## Setting the lattice parameter b of Ge4Te3Se (Pm) by adjusting the pressure

The aim is to find the pressure at which the lattice parameter b of Ge4Te3Se (Pm) equals 8.2382 Å to within 0.0100 Å. I use r2SCAN calculations carried out with VASP 6.6.1. The settings available to me were 0, 2, 4 and 6 GPa, and I have no results in between.

My first run, at 2 GPa, gives 8.1596 Å. At this point my result was too low. It is known that pressure usually shortens the lattice parameters, so the next setting I chose was 0 GPa, and it yielded 8.2335 Å. This is close enough to 8.2382 Å to meet the tolerance, and I stopped there.